Picking a crystal with a set minimum direct gap from crystals that contain indium

This brief searches 11 crystals that contain indium for one whose minimum direct gap is 0.948 eV, to within 0.100 eV. Each candidate is calculated in turn with mBEEF, using VASP. Structural relaxation was done beforehand, with r2SCAN.

For every candidate, the mean atomic mass is known in advance and given below.

| candidate | structure | mean atomic mass (u) |
|---|---|---|
| InS | Pnnm | 73 |
| In4CdP4Se | R3m | 77 |
| MgGaInO4 | R3m | 39 |
| Al2In3P5 | I-4m2 | 55 |
| Al2In3N5 | I-4m2 | 47 |
| Sc2AlInN4 | Cm | 36 |
| LiInSi2O6 | C2/c | 27 |
| Al2In2SbAs3 | Amm2 | 79 |
| YSc2InN4 | Cm | 44 |
| GaInCdO4 | R3m | 52 |
| Al2In3Sb5 | I-4m2 | 101 |

Earlier results for crystals that contain indium show that those with a higher mean atomic mass mostly have a smaller minimum direct gap. This guides the choice of candidates.

Calculating Al2In2SbAs3 first gives a minimum direct gap of 0.255 eV. Since the value is too low, we turn to In4CdP4Se, with a lower mean atomic mass of 77 u. The result is 0.986 eV. This crystal meets the target within the tolerance, which ends the search after two runs.